For Pb (fcc), the share of Pb replaced by Al giving a lattice parameter a of 4.86 Å within 0.05 Å is located with PET-MAD-S 1.6 calculations in UPET 0.3.1. The accessible settings are limited to 0, 25, 75 and 100 %.

Starting at 100 %, the result is 3.99 Å. The first run, at the limit of the available settings, gave too low a value. Only the settings on one side are left, and 75 % is tried next: 4.32 Å. From a straight line through the last two results, the target lies at about 34 %. We run at 25 %, the nearest setting available, and obtain 4.86 Å. The target of 4.86 Å is thus met within tolerance, after three runs.